We determine the strain along a shortest lattice vector under uniaxial stress at which the minimum direct gap of As4P3Br3 (single layer) reaches 1.14 eV, within 0.02 eV, using PBE calculations in Quantum ESPRESSO. Calculations are available only at -2.4, -1.2, 0, +1.2 and +2.4 %.

The calculation at 0 %, the starting point, gives 0.94 eV.
With the value too low and only one point available, the direction is unclear. A second run at +1.2 % gives 0.85 eV.
A straight line through the two most recent points meets the target near -2.7 %. The run at -2.4 %, the nearest possible setting, yields 1.14 eV.
The target of 1.14 eV is thus met within the tolerance, and the search stops here.